**Selecting among crystals that contain silicon by their minimum direct gaps**

This search targets a minimum direct gap of 6.447 eV (within 0.200 eV) among 15 crystals that contain silicon. I calculate candidates one by one with rev-vdW-DF2 in CP2K 2026.2. For each candidate, earlier calculations provide the mean nearest-neighbour distance, which I list below.

```json
[
  {"candidate": "SiSnS2F2", "structure": "Pmn2_1", "mean nearest-neighbour distance (Å)": 2.02},
  {"candidate": "SiGe3", "structure": "R3m", "mean nearest-neighbour distance (Å)": 2.45},
  {"candidate": "SiSnSe2S2", "structure": "P2/m", "mean nearest-neighbour distance (Å)": 2.46},
  {"candidate": "Cd4SiGeO8", "structure": "P2/m", "mean nearest-neighbour distance (Å)": 2.00},
  {"candidate": "Si3Ge", "structure": "Imm2", "mean nearest-neighbour distance (Å)": 2.38},
  {"candidate": "SnSiO4", "structure": "F-43m", "mean nearest-neighbour distance (Å)": 1.67},
  {"candidate": "Si6GeSn", "structure": "P-42m", "mean nearest-neighbour distance (Å)": 2.42},
  {"candidate": "SiO2", "structure": "I4_1/amd", "mean nearest-neighbour distance (Å)": 1.77},
  {"candidate": "SiGe4PbN8", "structure": "C2/m", "mean nearest-neighbour distance (Å)": 1.96},
  {"candidate": "Si3N4", "structure": "I-43d", "mean nearest-neighbour distance (Å)": 1.76},
  {"candidate": "SiO2", "structure": "P3_221", "mean nearest-neighbour distance (Å)": 1.63},
  {"candidate": "Si2GeO6", "structure": "C2", "mean nearest-neighbour distance (Å)": 1.65},
  {"candidate": "ZrSiO4", "structure": "Cmmm", "mean nearest-neighbour distance (Å)": 1.86},
  {"candidate": "SiO2", "structure": "P6_222", "mean nearest-neighbour distance (Å)": 1.62},
  {"candidate": "GeSiC2", "structure": "R3m", "mean nearest-neighbour distance (Å)": 1.78}
]
```

Since earlier results for crystals that contain silicon mostly pair a larger mean nearest-neighbour distance with a smaller minimum direct gap, I use the mean nearest-neighbour distance to pick which candidate to try. I begin with GeSiC2 and find a minimum direct gap of 2.104 eV. Too low. A crystal with a smaller mean nearest-neighbour distance comes next, namely SiO2 (P6_222) at 1.62 Å, which gives 6.871 eV. Drawing a straight line through the two most recent results, I place the target at a mean nearest-neighbour distance of about 1.63 Å. Among those left, SiO2 (P3_221) (1.63 Å) lies nearest and gives 6.471 eV. This crystal is the one sought, as its value is close enough to 6.447 eV to meet the tolerance.